Biaxial strain in the (10-10) plane as a handle on the in-plane stress of Ba2Cu2AsP (P-6m2)

Let's find, for Ba2Cu2AsP (P-6m2), the biaxial strain in the (10-10) plane at which the in-plane stress is 2.759 GPa, allowing 0.300 GPa either way. The calculations are done with PBEsol in VASP 6.6.1. Before guessing, remember that the setting can only be -3, -1.5, +1.5 and +3 %, because those are the runs we are able to do.

We start at -1.5 % and get -1.959 GPa. So far the result is too low. We know that more stretching needs more tensile stress. That points us to +1.5 %, which comes out at 1.767 GPa. A linear estimate from the last two runs points to about +2.3 %. Taking the nearest available setting, +3 %, we get 3.384 GPa. Between +1.5 % and +3 % the result crosses 2.759 GPa, but those are neighbouring settings and neither lands within the tolerance. We stop here. The best we have is +3 %, giving 3.384 GPa, and a linear estimate puts the crossing at about +2.4 %.